Target: a density of 6.06 g/cm³ for YCo2B2 (I4/mmm), within 0.02 g/cm³. The setting varied is share of Co replaced by Fe, and the density is calculated with MACE-MPA-0 using MACE 0.3.16. Runs are available only at 0, 25, 50, 75 and 100 %.

Run 1 was made at 25 % and gave 6.29 g/cm³. Since the value is too high and the direction is not yet known, a second run was made at 0 %. It gives 6.38 g/cm³. On a linear estimate the target lies at about 89 %. Running at the nearest available setting, 100 %, yields 5.94 g/cm³. The next setting comes from a straight line through the last two runs, which hits the target at roughly 73 %. Nearest available is 75 %, with 6.05 g/cm³. Since this is within tolerance, the search ends after four runs.